Calculations with r2SCAN in the unnamed plane-wave code are used to track down the strain along [010] under uniaxial stress at which the uniaxial stress of BaZrHfPbO6 (Pmmm) comes to 2.382 GPa, allowing a margin of 0.500 GPa. Runs are available at -2, -1, +1 and +2 % and at no other settings.

Starting at -2 %, the calculation returns -4.764 GPa. So far the result is too low. Physics offers a guide here: more stretching needs more tensile stress. Following that hint, the next run uses -1 % and yields -2.353 GPa. A straight line through the last two runs reaches the target at about +1.0 %. The nearest available setting is +1 %, which gives 2.305 GPa. That is within the tolerance, so the search ends there, after three runs.

The following table brings all of the runs together, keeping the order in which they were done.

| strain (%) | uniaxial stress (GPa) |
|---|---|
| -2 | -4.764 |
| -1 | -2.353 |
| 1 | 2.305 |